This section searches 10 crystals of space group I-4m2 for a minimum direct gap of 5.2 eV, with a tolerance of 0.1 eV. The minimum direct gap is calculated for each candidate in turn, with PBE0@PBE in GPAW 26.7.0. Structural relaxation was done beforehand with PBE, a different method from that of the calculations themselves. The candidates and their known mean atomic mass are as follows:

| candidate | mean atomic mass (u) |
|---|---|
| AlGa2P3 | 43.23 |
| Na5SrCaP3 | 33.56 |
| AlGa2As3 | 65.20 |
| AlIn2P3 | 58.26 |
| ZrSi2GeO8 | 29.00 |
| HfGe2SnO8 | 47.54 |
| Zn2CdS3 | 56.56 |
| HfSi2SnO8 | 40.11 |
| AlGa2Sb3 | 88.62 |
| Si2Sn | 58.29 |

Earlier results for crystals of space group I-4m2 show that those with a higher mean atomic mass mostly have a smaller minimum direct gap. This guides the choice of the next candidate.

1. The search starts with HfGe2SnO8, whose minimum direct gap comes out as 4.5 eV.
2. To bring the value up, a crystal with a lower mean atomic mass is chosen: HfSi2SnO8, at 40.11 u. It gives 5.1 eV.

With this result the target is met, and the search among the crystals is complete.